Setting the band gap of TiSi3O8 (P3m1): a search over share of Si replaced by Sn

Calculations with PBE in VASP determine the share of Si replaced by Sn at which TiSi3O8 (P3m1) has a band gap of 4.326 eV, to within 0.090 eV. The crystal structures were relaxed beforehand with PBEsol. The available settings are limited to 0, 33.3, 66.7 and 100 %.

First run, at 33.3 %: 3.417 eV.

Too low. With one run the direction is unknown, so a second run is made at 100 %: 2.413 eV.

Moving the other way, to 0 %, gives 4.269 eV.

The target was 4.326 eV. This result is within tolerance, and the search stops here.

All runs described above are listed below in the order performed.

```
share replaced (%)  band gap (eV)
33.3                        3.417
100                         2.413
0                           4.269
```